Target: minimum direct gap of SiO2 (Fd-3m) equal to 7.04 eV ± 0.03 eV, varying the pressure. Method: rev-vdW-DF2, run in CP2K 2026.2. Calculations are available only at the following settings: 0, 1.5, 3 and 4.5 GPa.

Starting at 0 GPa, the result is 6.72 eV. With 3 GPa, the next run gives 7.06 eV. This setting was chosen because the first run, made at the outermost available setting, gave a value below the target, which leaves settings on one side only. The result lies within the tolerance, so the search ends here. Linear interpolation between the runs places the exact value of 7.04 eV at about 2.82 GPa.